The strain along [100] under uniaxial stress required for a given volume per atom of Ga2InAsP2 (Imm2)

The volume per atom of Ga2InAsP2 (Imm2) depends on the strain along [100] under uniaxial stress. The setting at which it reaches 23.554 Å³, within 0.010 Å³, is located here by calculations with GFN1-xTB in tblite 0.8.0. It should be understood that results can be obtained solely at -2.4, -1.6, -0.8 and 0 %.

The search begins at 0 %, where the value obtained is 23.641 Å³. The value obtained so far is too high. Since stretching a crystal usually gives it more volume, the next run is made at −1.6 %, which gives 23.463 Å³. A straight line through the last two runs reaches the target at about −0.78 %. The nearest available setting is −0.8 %, which gives 23.552 Å³. This result agrees with the target of 23.554 Å³ within the tolerance, and the search ends after three runs.